**The transverse speed of sound of crystals of space group P-6m2 and the search for a wanted value**

We seek, among 12 crystals of space group P-6m2, a crystal with a transverse speed of sound of 2.04 km/s to within 0.08 km/s. Each candidate is calculated in turn with PET-OMAD-S, using UPET.

The table below gives the volume per atom of every candidate, taken from earlier calculations.

| candidate | volume per atom (Å³) |
|---|---|
| Al3Rh | 15.2 |
| Ta6AlGeC4 | 13.0 |
| ZrTaNb2N4 | 10.7 |
| Ta6AlSnC4 | 13.5 |
| Hf2Ta2CN3 | 11.2 |
| W3MoN4 | 10.0 |
| Li7Mg | 20.2 |
| NbMo2CN2 | 10.2 |
| Pd2BiAs | 19.6 |
| TiTaN2 | 10.1 |
| SrCa7 | 41.9 |
| Ta6AlSiC4 | 12.9 |

Earlier results for crystals of space group P-6m2 show that those with a larger volume per atom mostly have a lower transverse speed of sound. This guides the choice among the candidates.

A first calculation, for Li7Mg, gives 2.19 km/s. This is too high, so a crystal with a larger volume per atom comes next: SrCa7, whose volume per atom is 41.9 Å³. It gives 2.07 km/s. This is the crystal that was sought, and the search ends here.